## Screening of crystals that contain niobium by formation energy

Target: formation energy of -0.52 eV/atom, within 0.03 eV/atom, among 15 crystals that contain niobium. Method r2SCAN+D3(BJ), program VASP 6.6.1, one candidate per run.

For reference, the mean nearest-neighbour distance of each candidate, known from previous calculations, is tabulated here.

```
candidate          mean nearest-neighbour distance (Å)
NbMo2Se3S3 (P3m1)                               2.4662
NbGe2Sb (P3m1)                                  2.6591
NbAlF8 (Amm2)                                   1.7627
TaNbSeS3 (P3m1)                                 2.4883
NbWTe2Se2 (P3m1)                                2.6309
Nb2Mo2Te3Se5 (Pm)                               2.6082
NbTeS (R3m)                                     2.5802
Nb2W2Se7S (P3m1)                                2.5420
NbWMo2S8 (Pmm2)                                 2.4094
NbW3Se4S4 (Pm)                                  2.4505
TaNbW2Se4S4 (Pm)                                2.4603
Nb2Sn2SeS7 (P3m1)                               2.5445
NbWSe4 (Cm)                                     2.5423
Nb4TeSe4S3 (P3m1)                               2.5601
NbSn3Se3S5 (P3m1)                               2.6177
```

Earlier results for crystals that contain niobium show that those with a larger mean nearest-neighbour distance mostly have a higher formation energy. This trend, which holds for crystals that contain niobium, was used to guide the choice.

The search begins with TaNbSeS3, which gives -1.19 eV/atom. To raise the value, NbGe2Sb is calculated (mean nearest-neighbour distance 2.6591 Å, larger): 0.28 eV/atom. The target corresponds, by a straight line through the two latest results, to a mean nearest-neighbour distance of about 2.5661 Å. Nb4TeSe4S3 is closest at 2.5601 Å. It gives -1.01 eV/atom. A straight line through the last two results puts the target at a mean nearest-neighbour distance of about 2.5977 Å. Of those left, Nb2Mo2Te3Se5 comes nearest (2.6082 Å) and gives -0.68 eV/atom. Too low. Next is NbWTe2Se2, whose mean nearest-neighbour distance is larger (2.6309 Å). Result: -0.52 eV/atom. The crystal sought is therefore this one. No further candidates were examined.